## Target minimum optical phonon frequency among crystals of the Cu3Au type

I look among 9 crystals of the Cu3Au type for one with a minimum optical phonon frequency of 206 cm⁻¹ within 3 cm⁻¹, calculating each candidate in turn with PBEsol in GPAW.

The table gives the mean nearest-neighbour distance of each candidate, taken from earlier calculations.

\begin{tabular}{lr}
\hline
candidate & mean nearest-neighbour distance (Å) \\
\hline
TiCo3 & 2.514 \\
ScPt3 & 2.796 \\
YPt3 & 2.872 \\
AlFe3 & 2.555 \\
InFe3 & 2.657 \\
GaFe3 & 2.558 \\
Al3Rh & 2.724 \\
TiPt3 & 2.758 \\
MnZn3 & 2.637 \\
\hline
\end{tabular}

For crystals of the Cu3Au type, a larger mean nearest-neighbour distance has mostly gone with a lower minimum optical phonon frequency in earlier results, and this guided my choice. TiPt3 comes first, and its minimum optical phonon frequency is 107 cm⁻¹. Since the value is below the target, I choose TiCo3, whose mean nearest-neighbour distance is smaller at 2.514 Å. Its result is 206 cm⁻¹. This is the crystal I was looking for.